Which of 15 crystals of three elements has a band gap of 1.861 eV, within 0.100 eV? The band gap is calculated for one candidate at a time, with PBE in CP2K. The structures used here were relaxed with r2SCAN before these calculations were made. The table below gives the mean atomic mass of each candidate, which is already known.

| candidate | mean atomic mass (u) |
|---|---|
| Ta2VC3 (P-3m1) | 75 |
| TaNb3Se8 (P2/m) | 91 |
| HfSiO4 (P-42_1m) | 45 |
| GaIn2Te3 (Immm) | 114 |
| Cu2AgSn (Pm) | 88 |
| Ca4PdO6 (R-3c) | 33 |
| TaNb5N6 (P-6) | 61 |
| YAlO3 (Cm) | 33 |
| Nb2CN (P-6m2) | 53 |
| BaSiF6 (P2/m) | 35 |
| CdCO3 (Pnma) | 34 |
| Y2Mg3P4 (P-43m) | 42 |
| Zr2HfN2 (P2/m) | 78 |
| KYS2 (R-3m) | 48 |
| HfTiO4 (P2_1) | 48 |

Earlier results for crystals of three elements show a trend. Those with a higher mean atomic mass mostly have a smaller band gap. We use this to guide the choice. We start with TaNb3Se8, which gives 0.000 eV. Since the value is too low, we move to a lower mean atomic mass. The candidate is Nb2CN (53 u), which gives 0.000 eV. The value falls short of the target. YAlO3, whose mean atomic mass is lower at 33 u, is calculated next. It gives 2.235 eV. A straight line through the last two results puts the target at a mean atomic mass of about 36 u. Of the candidates left, BaSiF6 comes nearest, with 35 u. It gives 1.861 eV. This is the crystal we were looking for. No more candidates are needed.